# The pressure at which In3Cu3Ag4 (Amm2) reaches a given density

Question: at which pressure does the density of In3Cu3Ag4 (Amm2) reach 10.313 g/cm³, within 0.070 g/cm³? Calculations with PBEsol in SIESTA answer it. Only the following settings are available: 0, 5, 10 and 20 GPa.

The first run is at 0 GPa. It gives 9.455 g/cm³. Because pressure raises the density and the current value is too low, the next setting to try is 5 GPa. This yields 9.905 g/cm³.

By a linear estimate the target lies near 9.5 GPa. The nearest setting available is 10 GPa. Result: 10.273 g/cm³. This lies within the tolerance. The search ends.

Below is every run from the text above, in the order of calculation.

| pressure (GPa) | density (g/cm³) |
|---|---|
| 0 | 9.455 |
| 5 | 9.905 |
| 10 | 10.273 |